# Selection among crystals that contain magnesium by Young's modulus

This section describes a search among 13 crystals that contain magnesium for one whose Young's modulus equals 278.53 GPa, within 9.00 GPa. Each candidate is calculated individually with PET-OMat-S+D3(BJ) in UPET.

The table below lists the previously calculated volume per atom for each of the candidates.

```
candidate           volume per atom (Å³)
Mg4ZnO5 (I4/mmm)                   9.474
MgZrN2 (R-3m)                     11.283
MgCu2GeTe4 (I-42m)                27.834
MgCdPb2P4 (I-4)                   26.380
MgHgBr2Cl2 (Cm)                   26.355
Mg2GeSnN4 (Pc)                    12.899
MgZnO2 (P3m1)                     12.009
MgZn2HgSe2S2 (P1)                 23.258
MgCd5SeS5 (Cm)                    25.258
Mg4TeSe2S (Pm)                    26.430
Mg3Zn5Te2Se6 (P1)                 25.311
Y2MgS4 (spinel)                   24.056
MgSe (rock salt)                  19.953
```

The selection of candidates is guided by earlier results for crystals that contain magnesium, in which a larger volume per atom mostly goes with a lower Young's modulus.

Starting with Mg3Zn5Te2Se6, the result obtained is 51.49 GPa.

Since the result falls short of the target, the next candidate should have a smaller volume per atom. Mg4ZnO5, at 9.474 Å³, is selected and yields 276.38 GPa.

With this result the search is complete after two runs. The crystal matches 278.53 GPa within the tolerance.